At what strain along [0001] under uniaxial stress does the minimum direct gap of Si3N4 (P6_3/m) come to 4.255 eV (within 0.020 eV)? To find out, we ran AM05 calculations in ABINIT 10.8.3. All geometries were relaxed with PBE beforehand. Runs can only be done at the following settings: 0, +0.75, +1.5 and +2.25 %.

We start at 0 % and get 4.357 eV. With the first run at one end of the range and its value too high, the remaining choices all lie on one side. Running +0.75 % gives 4.251 eV. This is close enough to the target of 4.255 eV, which ends the search after two runs.